A target estimated Vickers hardness among crystals of space group Imm2

Among 9 crystals of space group Imm2, we look for one with an estimated Vickers hardness of 11.5 GPa, within 0.2 GPa. The estimated Vickers hardness is calculated for one candidate at a time with PBEsol in GPAW. For each of the candidates, the bulk modulus is known from previous calculations:

```
candidate  bulk modulus (GPa)
In5SbAs4                   54
Al5Sb2As3                  64
Al5SbAs4                   68
AlB2As3                   109
Al2InAsP2                  76
Al2InP3                    80
Al2InSb3                   49
AlB2Sb3                    83
Al2InAs3                   67
```

In earlier results for crystals of space group Imm2, the bulk modulus and the estimated Vickers hardness have mostly risen together, so that a higher bulk modulus meant a higher estimated Vickers hardness. The search follows this trend. Starting with Al2InAs3, we find an estimated Vickers hardness of 5.3 GPa. To bring the value up toward the target, we take AlB2As3, with a higher bulk modulus of 109 GPa. Its result is 11.6 GPa. The target of 11.5 GPa has now been reached closely enough, and this crystal ends the search after two runs.